**Identifying a crystal with a required minimum direct gap among crystals of space group Cm**

We sought, among 10 crystals of space group Cm, a crystal with a minimum direct gap of 0.54 eV, within 0.04 eV. The minimum direct gap was calculated for one candidate at a time with LDA in PySCF 2.15.1. Structural relaxation had been carried out with r2SCAN+D3(BJ) before the present calculations.

Known values of mean atomic mass for the candidates are collected in the table below.

| candidate | mean atomic mass (u) |
|---|---|
| WMoS4 | 68.0 |
| Mo4Se5S3 | 72.9 |
| WMoTeS3 | 83.9 |
| WMoSe2S2 | 83.6 |
| Sn4Se5S3 | 80.5 |
| WSeS | 98.3 |
| W2MoS6 | 72.9 |
| Hf2SeS3 | 88.7 |
| Bi2Te2Se | 150.4 |
| MoSeS | 69.0 |

The choice of the next candidate draws on earlier results for crystals of space group Cm, in which a higher mean atomic mass was mostly accompanied by a smaller minimum direct gap.

The first calculation, for WMoS4, yields a minimum direct gap of 1.66 eV. Since the result is too high, a candidate with a higher mean atomic mass was selected, namely WSeS (98.3 u), which gives 1.55 eV. Being above the target, this result points to a higher mean atomic mass. Bi2Te2Se, with 150.4 u, was therefore calculated next and gives 0.35 eV. Although the rule guiding the search, combined with the results of three runs, indicates that the desired crystal should have a mean atomic mass of between 98.3 u and 150.4 u, none of the candidates still to be tried lies in that range, and the search therefore ends here. The value closest to the target of 0.54 eV was 0.35 eV, for Bi2Te2Se.